Task: among 14 crystals that contain tantalum, find one with a maximum zone-centre phonon frequency without LO shift of 219 cm⁻¹ ± 20 cm⁻¹. Each candidate is calculated separately with r2SCAN in the unnamed code. The table gives the known mean atomic mass of every candidate.

```
candidate           mean atomic mass (u)
LaTaO4 (P2/c)                         64
TaAlCu2 (P4/mmm)                      84
TaNbMoP3 (P3m1)                       77
Ti2TaAl5 (P4/mmm)                     51
YTaO4 (C2/c)                          56
Ta4NbP5 (P-6m2)                       97
TaRhW2 (P4/mmm)                      163
TaVMoP3 (P3m1)                        70
LuTaO4 (C2/c)                         70
SrTaNiAs2 (I-4m2)                     95
Ba2ScTaO6 (P4/mmm)                    60
TaVN (P3m1)                           82
K2TaNbO6 (Fm-3m)                      45
Zr2TaC2N (P3m1)                       67
```

The mean atomic mass serves as a guide here, since earlier results for crystals that contain tantalum show that a higher mean atomic mass mostly comes with a lower maximum zone-centre phonon frequency without LO shift.

We start with LuTaO4 and obtain 824 cm⁻¹. Too high, so next comes a crystal with a higher mean atomic mass: TaRhW2, at 163 u. It gives 220 cm⁻¹. The crystal fits the target 219 cm⁻¹. The search is finished.